A target surface energy among films with (10-10) faces

We search 12 films with (10-10) faces for a surface energy of 1.779 J/m², within 0.100 J/m², calculating one candidate after another with MACE-MPA-0 in MACE.

The table shows the mean nearest-neighbour distance of every candidate, taken from earlier calculations.

```
candidate,crystal structure,film,mean nearest-neighbour distance (Å)
MgCdO2(10-10),R-3m,4.5 Å,2.0347
Sn3Te2S(10-10),P-3m1,15.0 Å,2.8996
CoNi2Si6(10-10),P-3m1,6.5 Å,2.2966
TaN(10-10),NiAs type,7.7 Å,2.1576
Ni2Pd(10-10),CdI2 type,11.4 Å,2.4653
FeNi(10-10),R-3m,5.1 Å,2.4389
ZrHf2CN2(10-10),P-3m1,8.4 Å,2.1535
TiTl2As2S6(10-10),P-3,5.7 Å,2.4396
NbMnP2(10-10),P-3m1,8.6 Å,2.3696
MgTe(10-10),wurtzite,4.0 Å,2.7358
Al2Co(10-10),P-3m1,4.8 Å,2.4960
Ta2NbC3(10-10),P-3m1,5.4 Å,2.0640
```

Among films with (10-10) faces, a larger mean nearest-neighbour distance has mostly gone with a lower surface energy in earlier results. That guides which candidate we try.

For CoNi2Si6(10-10), the first candidate, the surface energy is 1.430 J/m².

Since that is too low, we choose ZrHf2CN2(10-10), with a smaller mean nearest-neighbour distance of 2.1535 Å, and obtain 2.699 J/m².

Drawing a line through the last two points, the target sits near a mean nearest-neighbour distance of 2.2572 Å. TaN(10-10) comes closest with 2.1576 Å and gives 1.871 J/m².

That matches the target 1.779 J/m² within the tolerance, so this is the crystal we wanted.